The aim is to find the biaxial strain in the (0001) plane at which the mean nearest-neighbour distance of GaAlAs2 (P3m1) reaches 2.4221 Å, within 0.0010 Å, using GFN1-xTB calculations in tblite 0.8.0. The available settings are -2.4, -1.6, -0.8 and 0 %, and runs at settings in between are not possible.

A first run at 0 % comes out at 2.4407 Å. The value so far is too high. Because stretching a crystal usually moves its atoms apart, the next run uses -0.8 %, which gives 2.4319 Å. The linear estimate through the last two points is about -1.69 %. At -1.6 %, the nearest setting available, the result is 2.4225 Å. Being within the tolerance, this result concludes the search.